Screening crystals of four elements for a chosen minimum optical phonon frequency

Using PET-OMAD-S in UPET, we calculate the minimum optical phonon frequency of 13 crystals of four elements one at a time until we find one that reaches 59.7 cm⁻¹ within 5.0 cm⁻¹.

The following table summarises the bulk modulus for all candidates, as obtained in earlier calculations.

| candidate | bulk modulus (GPa) |
|---|---|
| BaCuSF (P4/nmm) | 64 |
| Ga2In3Sb4As (R3m) | 45 |
| GaInTeS (Pmn2_1) | 29 |
| Al2GaInN4 (P-42m) | 174 |
| Sr2Zn4InTl (R-3m) | 41 |
| NaLiPdH4 (I-4m2) | 27 |
| NaMg2AlTe4 (I-42m) | 31 |
| Hf2TiIrSi4 (Pm) | 153 |
| YAl2GaN4 (P-42m) | 163 |
| BaZnGaPt (R3m) | 56 |
| TiNbSiC (R3m) | 172 |
| Pb6Te3Se2S (C2/m) | 46 |
| YGaInN3 (Cm) | 138 |

Among crystals of four elements, a higher bulk modulus has mostly gone together with a higher minimum optical phonon frequency in earlier results. We use this trend to decide which candidate to try next.

The first candidate is GaInTeS, and the calculation gives a minimum optical phonon frequency of 36.6 cm⁻¹. To raise the result, a candidate with a higher bulk modulus is selected: BaZnGaPt (56 GPa), giving 56.3 cm⁻¹. Since this is within the tolerance of the target, this crystal is the one we were looking for.